### Search among films with (100) faces for a crystal with the wanted electron affinity

This search looks for a crystal with an electron affinity of 4.74 eV, within 0.09 eV, among 14 films with (100) faces. Each candidate in turn gets an r2SCAN+D3(BJ) calculation in VASP. The crystal structures come from a prior relaxation with PBE. For each candidate, earlier calculations supply the band gap, shown in the table that follows.

| candidate | crystal structure | film | band gap (eV) |
|---|---|---|---|
| SiO2(100) | rutile | 6.4 Å | 5.276 |
| CdSO4(100) | Pmn2_1 | 13.2 Å | 3.393 |
| In2AsP(100) | Pmn2_1 | 8.6 Å | 1.315 |
| MgH2(100) | rutile | 13.5 Å | 3.947 |
| Al2GaAs2N(100) | Imm2 | 3.8 Å | 2.564 |
| BaCdSbF(100) | P4/nmm | 4.6 Å | 0.980 |
| Al3AsP2(100) | I-4m2 | 5.9 Å | 0.621 |
| SnSiO4(100) | I-4 | 5.3 Å | 3.020 |
| CdHg4Se5(100) | I-4m2 | 8.9 Å | 0.889 |
| In3SbP2(100) | I-4m2 | 8.8 Å | 0.900 |
| ZnCd2S3(100) | I-4m2 | 8.1 Å | 2.180 |
| AgInTe2(100) | P-42_1m | 11.0 Å | 0.579 |
| CuSbS2(100) | Pnma | 9.2 Å | 0.436 |
| In2SeS2(100) | C2 | 14.8 Å | 0.863 |

The search draws on earlier results for films with (100) faces, which show that a larger band gap mostly comes with a smaller electron affinity.

The search begins with MgH2(100). Its electron affinity comes out at 2.47 eV. The result lies below the target. We move to a smaller band gap and take AgInTe2(100) (0.579 eV), which yields 4.74 eV. The search therefore ends with this crystal as the one sought.